The question is at what biaxial strain in the (010) plane the minimum optical phonon frequency of NaIO2F2 (Cmcm) reaches 53.63 cm⁻¹, to within 0.80 cm⁻¹. It is answered by calculations with PBEsol in VASP. Worth bearing in mind that runs are limited to -1.2, 0, +1.2 and +2.4 %.

At 0 % the calculation returns 44.21 cm⁻¹. The value is below the target. With only one point the direction is unknown, so we try +2.4 %, which gives 53.39 cm⁻¹. This meets the target of 53.63 cm⁻¹ to within the tolerance, and the search ends.